Strain along [001] under uniaxial stress as a control on the transverse strain of Sr2PtS2O2 (Imm2)

At which strain along [001] under uniaxial stress does the transverse strain of Sr2PtS2O2 (Imm2) come to 0.220 %, within 0.020 %? Calculations with PBE in VASP are used to answer this. The available settings were limited to -1, -0.5, +0.5 and +1 %.

With the setting at +0.5 %, the first result is −0.105 %. With the value too low, the choice of the next setting follows from the fact that a crystal that is stretched in one direction usually shrinks across it. It is −0.5 %, with a result of 0.109 %. According to a straight line through the two latest runs, the target should be met near −1.02 %. The nearest setting, −1 %, gives 0.223 %. The run at −1 % gives 0.223 %, which meets the target of 0.220 %, after three runs in all.